Which of 16 crystals of four elements has a band gap of 2.5 eV, within 0.1 eV? The band gap is calculated with PBE0 in VASP, one candidate at a time. Structures were relaxed beforehand with PBEsol. Each candidate's mean atomic mass is known beforehand, as listed below.

```
candidate   structure  mean atomic mass (u)
Ti2SnPbO6      P4/mmm                    52
Sc2AlGaN4        Imm2                    30
K8SnPbI12        P2/m                    98
Li2HSeCl         Imma                    26
Na3LiCr2O8       Amm2                    22
CsKMnF6         F-43m                    38
Sr2HfTiO6      P4/mmm                    50
CaTiSiO5         C2/c                    25
ScAlIn2N4        Cmmm                    45
CaMgAsI          Pmm2                    67
Na6LiCuS4        C2/m                    28
YScAl4N6           Cm                    27
BePbSeS           R3m                    82
In7SbAs2P4         Cm                    86
LuSc2TaO7      C222_1                    51
KScHf2O6       P4/mmm                    54
```

Earlier results for crystals of four elements show that those with a higher mean atomic mass mostly have a smaller band gap. This guides the choice here.

CaTiSiO5 is run first and yields 5.4 eV.

Too high. Next comes CaMgAsI, with a higher mean atomic mass of 67 u, giving 2.5 eV.

This crystal is the one looked for, found after two runs.